The question addressed here is which pressure brings the density of TiMoSiC (R3m) to 5.907 g/cm³, to within 0.010 g/cm³, and it is answered by a series of PET-OMat-S calculations with UPET. Within the present set of calculations, the setting can take only the values 0, 1.5, 3 and 6 GPa, and values in between are not accessible.

The search opens with a run at 0 GPa, which gives 5.853 g/cm³. As the current result is too low and pressure raises the density, the search continues on the side this indicates, with 1.5 GPa. That run gives 5.902 g/cm³. Since this falls inside the tolerance, the search ends, after two runs in total.